We searched for the biaxial strain in the (001) plane that brings the band gap of Li2BeSiO4 (C222_1) to 6.12 eV within 0.01 eV, using vdW-DF in SIESTA. All crystal structures had been relaxed with PBEsol before these calculations. Runs are available only at -1.5, -1, -0.5 and 0 %.

At 0 %, the starting value is 6.07 eV.

Since the first run was already at an end of the range and came out too low, all remaining settings lie on one side. −0.5 % is next and gives 6.12 eV. The target, 6.12 eV, is met within tolerance, and the search ends.